**Locating a target ionisation energy among films that contain indium**

To find a crystal among 11 films that contain indium whose ionisation energy is 5.8 eV, within 0.1 eV, we run HSE06 calculations in VASP 6.6.1 for one candidate at a time. The geometries used here come from an earlier relaxation with PBEsol.

For each candidate the band gap is already known from earlier calculations. These values are collected below.

| candidate | crystal structure | film | band gap (eV) |
|---|---|---|---|
| AlInAs2(11-20) | R3m | 4.2 Å | 2.4 |
| AlInCu2O4(11-20) | P-3m1 | 7.7 Å | 1.5 |
| NaInSe2(11-20) | R-3m | 7.9 Å | 2.8 |
| Ga2InSb3(11-20) | P3m1 | 8.8 Å | 1.2 |
| ScInN2(110) | P4/mmm | 11.4 Å | 0.9 |
| Al5InAs6(010) | Cm | 12.2 Å | 1.6 |
| AlIn2SbAs2(11-20) | P3m1 | 8.6 Å | 1.6 |
| In2CuPS2(100) | I-4m2 | 8.0 Å | 0.8 |
| AlInO3(10-10) | P6_3/mmc | 8.5 Å | 2.9 |
| In2SbAs(11-20) | R3m | 8.9 Å | 1.3 |
| GaInO3(100) | C2/m | 12.7 Å | 3.5 |

Earlier results help here. Among films that contain indium, those whose band gap is larger mostly have an ionisation energy that is higher, and this guides the choice. For In2CuPS2(100), the first candidate, the result is 5.2 eV. The value lies below the target, so the next candidate should have a larger band gap. We choose In2SbAs(11-20) (1.3 eV) and obtain 5.1 eV. Against expectation, In2SbAs(11-20) moved away from the target, a reminder that the band gap is only a rough guide. Since the result is too low, we move to AlIn2SbAs2(11-20), whose band gap of 1.6 eV is larger. Its result is 5.3 eV. Joining the two most recent results by a straight line, the target should lie at a band gap of roughly 2.3 eV. We therefore try AlInAs2(11-20) (2.4 eV) and obtain 5.8 eV. This is the crystal that was sought, so the search ends here.